### Going through crystals of space group P4/mmm that contain iridium to hit a chosen density of states near the Fermi level

Which of these 12 crystals of space group P4/mmm that contain iridium has a density of states near the Fermi level of 0.824 states/eV per atom, within 0.030 states/eV per atom? We find out by calculating density of states near the Fermi level for one candidate after another with PBEsol in CP2K 2026.2.

Here is the volume per atom of each candidate, from earlier calculations:

```json
[
  {"candidate": "NiIr", "volume per atom (Å³)": 12.26},
  {"candidate": "NiIrSi4", "volume per atom (Å³)": 14.22},
  {"candidate": "CoIrSi4", "volume per atom (Å³)": 13.91},
  {"candidate": "TiAl5Ir", "volume per atom (Å³)": 16.21},
  {"candidate": "TaIr", "volume per atom (Å³)": 15.59},
  {"candidate": "TiCo2Ir", "volume per atom (Å³)": 12.12},
  {"candidate": "Hg2Ir", "volume per atom (Å³)": 21.23},
  {"candidate": "NbCo2Ir", "volume per atom (Å³)": 12.74},
  {"candidate": "NbRhIr2", "volume per atom (Å³)": 14.53},
  {"candidate": "TiIrSi2", "volume per atom (Å³)": 13.57},
  {"candidate": "IrRu", "volume per atom (Å³)": 13.69},
  {"candidate": "TaCo2Ir", "volume per atom (Å³)": 12.63}
]
```

For crystals of space group P4/mmm that contain iridium, a larger volume per atom has mostly gone with a lower density of states near the Fermi level in earlier results, so that's a useful guide here.

First up is TiAl5Ir: 0.438 states/eV per atom. This is too low. A crystal with a smaller volume per atom is next. This is NbCo2Ir, with a volume per atom of 12.74 Å³. It gives 0.823 states/eV per atom. That matches the target of 0.824 states/eV per atom within the tolerance, so this crystal is the one we wanted.